# Target density of Be2C (antifluorite): search over the pressure

The density of Be2C (antifluorite) is to be brought to 2.527 g/cm³, within 0.010 g/cm³, by choosing the pressure. Calculations use RPBE in GPAW 26.7.0. Only the settings 0, 5, 10, 15 and 20 GPa are available for calculation.

The first run, at 10 GPa, gives 2.496 g/cm³. The search has so far given a value that is too low. We used the fact that pressure raises the density to choose the next setting. That setting is 15 GPa. The result is 2.549 g/cm³. The search ends without a setting that meets the tolerance. The two neighbouring settings 10 GPa and 15 GPa bracket the target of 2.527 g/cm³. Their results both lie outside the tolerance. The closest result is 2.549 g/cm³, obtained with 15 GPa. Interpolating linearly between them gives about 12.9 GPa.